## Finding a wanted c-axis product of resistivity and mean free path among crystals of the NiAs type

The task is to identify, from 14 crystals of the NiAs type, a crystal whose c-axis product of resistivity and mean free path equals 9.39 ×10⁻¹⁶ Ω m² within 0.20 ×10⁻¹⁶ Ω m². I proceed candidate by candidate, calculating the c-axis product of resistivity and mean free path with PBEsol in VASP 6.6.1. From earlier calculations, the volume per atom of each candidate is already known. I list these values in the following table.

| candidate | volume per atom (Å³) |
|---|---|
| AlRh | 13.8 |
| PtTe | 21.4 |
| CuS | 14.2 |
| CoTe | 16.7 |
| VSe | 16.7 |
| TiAs | 17.1 |
| MgPb | 27.5 |
| PdSe | 17.9 |
| ScS | 17.4 |
| PdSb | 20.2 |
| PdBi | 22.1 |
| PtGe | 16.9 |
| ScSe | 19.9 |
| ScTe | 24.6 |

Earlier results for crystals of the NiAs type show that those with a larger volume per atom mostly have a larger c-axis product of resistivity and mean free path. I use this to guide the choice of the next candidate.

The first candidate is PtGe, with a c-axis product of resistivity and mean free path of 10.51 ×10⁻¹⁶ Ω m². The result is above the target. Moving to a smaller volume per atom, I took CuS, at 14.2 Å³, which gives 5.12 ×10⁻¹⁶ Ω m². The result is below the target. Moving to a larger volume per atom, I took CoTe, at 16.7 Å³, which gives 9.31 ×10⁻¹⁶ Ω m². That matches the target of 9.39 ×10⁻¹⁶ Ω m², and the search among the crystals is complete.